GaN (wurtzite) and the pressure needed for a target band gap

We look for the pressure that brings the band gap of GaN (wurtzite) to 2.860 eV, within 0.030 eV, using r2SCAN calculations in GPAW 26.7.0. The structures come from an earlier relaxation with PBEsol. We can compute the crystal only at 0, 4, 8 and 12 GPa.

The search opens at 0 GPa with a result of 2.524 eV.

The search starts at an extreme setting, and the value there is too low. That leaves only one direction to go. Setting 4 GPa comes next and yields 2.674 eV.

Fitting a straight line to the last two runs, we expect the target at about 9.0 GPa. The run at 8 GPa, the nearest setting, returns 2.814 eV.

We continue in the same direction to 12 GPa and obtain 2.941 eV.

No setting meets the target. The neighbours 8 GPa and 12 GPa bracket 2.860 eV, but both miss it by more than the tolerance allows. Of the two, 8 GPa comes closest with 2.814 eV, and a straight line between them crosses the target near 9.4 GPa.